The task is to find the share of W replaced by Mo at which ReW3 (Pm-3n) has a volume per atom of 15.31 Å³, to within 0.01 Å³. Calculations with PBEsol, run in Quantum ESPRESSO, are used for this. Runs can be carried out at 0, 33.3, 83.3 and 100 %, and at no other setting.

The first run, at 0 %, gives 15.55 Å³. An extreme setting was used first, and the value it produced is above the target. Because no setting lies further out, the search proceeds inward to 33.3 %, which gives 15.46 Å³.

From a linear estimate based on the last two runs, the target should be reached at roughly 89 %. The nearest available setting is 83.3 %, so the next run is made there. It gives 15.31 Å³. This meets the target of 15.31 Å³ within the tolerance. The search is complete.

For reference, the runs described so far are listed below in chronological order.

\begin{tabular}{lr}
\hline
share replaced (\%) & volume per atom (Å³) \\
\hline
0 & 15.55 \\
33.3 & 15.46 \\
83.3 & 15.31 \\
\hline
\end{tabular}